Search over biaxial strain in the (001) plane for a chosen Fermi velocity of TaNbMo2 (Heusler)

I looked for the biaxial strain in the (001) plane that gives TaNbMo2 (Heusler) a Fermi velocity of 8.106 ×10⁵ m/s, allowing 0.007 ×10⁵ m/s either way. The calculations use PBEsol in VASP 6.6.1. The available runs cover -3, -2, -1 and 0 % and nothing in between.

The first run, at 0 %, gives 8.033 ×10⁵ m/s. My first run used a setting at one end of the available range, and the value came out too low. That left only the settings on one side. I ran −2 % next, and it gave 8.104 ×10⁵ m/s. This result meets the target within the tolerance, and two runs were enough.